Choosing the strain along [001] under uniaxial stress that gives Sc7InN8 (P2/m) its target band gap

Task: determine the strain along [001] under uniaxial stress for which the band gap of Sc7InN8 (P2/m) equals 0.380 eV to within 0.010 eV, using PBE calculations in VASP. We may carry out runs at -3.6, -2.4, -1.2 and 0 % and at no intermediate or additional settings.

Run 1 at 0 %: 0.399 eV.

The first run, at the outermost setting, gave a value that is too high. With that, the search can only move in one direction. Next comes -2.4 %, with a result of 0.288 eV.

The results at -2.4 % and 0 % bracket the target. At -1.2 %, between them, we obtain 0.350 eV.

Between the neighbouring settings -1.2 % and 0 % the result passes 0.380 eV, but neither comes within the tolerance. The best available is 0 %, giving 0.399 eV. Drawing a straight line between the two results, the target would be reached at about -0.5 %.